## Strain along [010] under uniaxial stress as a handle on the density of CrB (Cmcm)

The goal is to find the strain along [010] under uniaxial stress at which the density for CrB (Cmcm) comes to 6.43 g/cm³, within 0.01 g/cm³. I ran r2SCAN+rVV10 calculations in VASP 6.6.1 at several settings. For reference, the setup only allows runs at -2, -1, 0, +1 and +2 %.

The first run, at 0 %, gives 6.36 g/cm³.

The value so far is too low. Since stretching a crystal usually lowers its density, the next setting to try is -2 %, which gave 6.43 g/cm³. This one is inside the tolerance, which ends the search.